The question was at which biaxial strain in the (100) plane the volume per atom of In2CuAg3Sn2 (Pm) comes to 21.860 Å³, within 0.030 Å³. We answered it with PBE calculations in VASP 6.6.1. The accessible settings are restricted to 0, +0.8, +1.6 and +2.4 %.

A first calculation at 0 % yielded 21.533 Å³.

So far the result is too low. It is known that stretching a crystal usually gives it more volume. The search therefore moves to +1.6 %. There the value is 21.786 Å³.

From the last two runs, a linear estimate puts the target at about +2.07 %. The run at the nearest setting, +2.4 %, yielded 21.948 Å³.

No available setting meets the tolerance. The results for +1.6 % and +2.4 %, two adjacent settings, lie on either side of 21.860 Å³. The better of these is +1.6 %, giving 21.786 Å³. Interpolating linearly between them, the target would be reached at about +1.97 %.